## Finding a crystal with the wanted maximum zone-centre phonon frequency without LO shift among crystals that contain sodium

Goal: find which of 11 crystals that contain sodium comes to a maximum zone-centre phonon frequency without LO shift of 3249.51 cm⁻¹, within 20.00 cm⁻¹. I ran PET-OMat-S in UPET 0.3.1, one candidate after another. Known mean atomic mass of the candidates:

| candidate | structure | mean atomic mass (u) |
|---|---|---|
| NaBiS2 | R-3m | 74 |
| Na2TaNbN4 | C2/m | 47 |
| Na3CuI4 | R-3m | 80 |
| Na2Mg2TeC | Pmm2 | 39 |
| NaGe5 | P-42_1m | 64 |
| Na2H2NCl | Pm | 16 |
| NaBiPI | R3m | 97 |
| NaInPI | R3m | 74 |
| Na5BrCl4 | I4/mmm | 34 |
| NaLi2CuS2 | P-6m2 | 27 |
| NaScZn4P4 | P2/m | 45 |

Earlier results for crystals that contain sodium show that those with a higher mean atomic mass mostly have a lower maximum zone-centre phonon frequency without LO shift. I used this to guide the choice.

I began with NaInPI and got 261.76 cm⁻¹.

To bring the value up I chose NaLi2CuS2, with a lower mean atomic mass (27 u). It gives 405.00 cm⁻¹.

Too low. I moved to Na2H2NCl, whose mean atomic mass is lower at 16 u, and got 3251.72 cm⁻¹.

This crystal is the match, and the search is finished after three runs.